NbC (rock salt): biaxial strain in the (001) plane needed for a given maximum zone-centre phonon frequency without LO shift

The biaxial strain in the (001) plane is sought at which the maximum zone-centre phonon frequency without LO shift of NbC (rock salt) comes to 491.8 cm⁻¹, to within 2.0 cm⁻¹. Runs use PET-OMat-S with UPET. The entries for this crystal cover 0, +0.75, +1.5 and +2.25 % and no other settings.

Starting at 0 %, the run gives 476.2 cm⁻¹. Because the first run, at the end of the range, gave too low a value, all remaining candidates lie on one side. The next is +1.5 %, with a result of 497.1 cm⁻¹.

Between 0 % and +1.5 % lies the target. At +0.75 %, the result is 485.8 cm⁻¹. Between the neighbouring settings +0.75 % and +1.5 %, the result crosses the target of 491.8 cm⁻¹, but both values miss the tolerance. Closest is +1.5 %, giving 497.1 cm⁻¹. A straight line through the two results meets the target at roughly +1.15 %.